Search over shear strain between [100] and [001] for a chosen mean nearest-neighbour distance of Zn2NiPd (Pmmm)

This search sought the shear strain between [100] and [001] giving Zn2NiPd (Pmmm) a mean nearest-neighbour distance of 2.5506 Å, within 0.0020 Å. All runs used optB86b-vdW with VASP. Runs were possible only at 0, +1.2, +2.4 and +3.6 %.

The first run, at 0 %, gave 2.5562 Å.

The search opened at an extreme setting. The value there exceeded the target, so the next run moved inward to +1.2 %, which yielded 2.5467 Å.

No setting met the tolerance. The target of 2.5506 Å lay between the results for 0 % and +1.2 %, two neighbouring settings, but neither result came within the tolerance. The closest was +1.2 %, at 2.5467 Å. A linear interpolation between the two results reached the target at about +0.7 %.